### Worked example: finding the biaxial strain in the (10-10) plane at which Si3N4 (P6_3/m) reaches a chosen strain normal to the plane

In this exercise we ask at which biaxial strain in the (10-10) plane the strain normal to the plane of Si3N4 (P6_3/m) reaches -1.1 %, within 0.1 %. We answer it with PBE calculations in VASP. For this exercise, a calculation can be done at -2, -1, +1 and +2 %, but not in between or beyond these values.

We start at -2 %. The result is 1.4 %.

So far the result is too high. Here it helps that a crystal that is stretched in a plane usually gets thinner across it. Following that, we move to +1 %, which gives -0.7 %.

From the last two results, a straight line suggests about +1.6 %. So we try +2 %, the nearest available setting. The result is -1.4 %.

Neither +1 % nor +2 % gives a result within the tolerance, although the target of -1.1 % lies between them and they are neighbouring settings. The nearer one is +2 %, at -1.4 %. If we join the two results with a straight line, the target is reached at about +1.6 %.